## Finding the pressure that gives Li2TaPO6 (P4/m) a target mean nearest-neighbour distance

The goal is a mean nearest-neighbour distance of 1.8735 Å, within 0.0010 Å, for Li2TaPO6 (P4/m), and the setting we vary is the pressure. All runs use MACE-MPA-0+D3(BJ) in MACE 0.3.16. Only the settings 0, 2, 4 and 8 GPa are available for runs, so the search is limited to these.

Starting from 8 GPa, the result is 1.8543 Å. Our current value is too low. Physics points the way here: pressure usually brings the atoms closer together. Following that, we moved to 4 GPa and obtained 1.8665 Å. A linear estimate based on the last two runs suggests about 1.7 GPa, so the next run is at 2 GPa, which comes out at 1.8732 Å. The result is within the tolerance, which completes the search after three runs.

Taken together, the calculations above make up the following sequence of runs.

```
pressure (GPa)  mean nearest-neighbour distance (Å)
8                                            1.8543
4                                            1.8665
2                                            1.8732
```